Problem: find a crystal among 8 crystals of space group P4/mmm that contain ruthenium with a density of states near the Fermi level of 0.979 states/eV per atom, within 0.020 states/eV per atom. Method: calculate the density of states near the Fermi level with PBE in Elk 10.4.9, candidate by candidate. These calculations use structures that had already been relaxed with PBEsol. The mean atomic mass of every candidate is already known and is listed below.

| candidate | mean atomic mass (u) |
|---|---|
| TiNbRu2 | 86 |
| NiRuGe2 | 76 |
| TaRu | 141 |
| Al2Ru | 52 |
| NbIrRu2 | 122 |
| AlRu2Mo | 81 |
| Al5RuW2 | 75 |
| NiRuSi4 | 45 |

In crystals of space group P4/mmm that contain ruthenium, as earlier results show, the density of states near the Fermi level is mostly higher where the mean atomic mass is higher. This points to which candidate to take.

We begin with TiNbRu2. Its density of states near the Fermi level comes out as 0.749 states/eV per atom. The result is below the target. We therefore turn to a crystal with a higher mean atomic mass, namely NbIrRu2 (122 u), and obtain 0.913 states/eV per atom. The linear estimate from the last two results is a mean atomic mass of about 136 u. Of the crystals left, TaRu, at 141 u, is nearest, and it gives 0.981 states/eV per atom. Since this result lies within the tolerance, this crystal is the one sought.